### Pressure needed for a target band gap of InF3 (R-3c)

Task: set the pressure so that the band gap of InF3 (R-3c) is 5.32 eV, within 0.01 eV. Method: r2SCAN. Program: GPAW. Runs are possible only at 0, 5, 10 and 15 GPa.

At 5 GPa, the first run gives 5.18 eV. Too low. With one run, the way to go is unclear. The second run, at 15 GPa, gives 5.32 eV. The target 5.32 eV is met within the tolerance. The search ends here.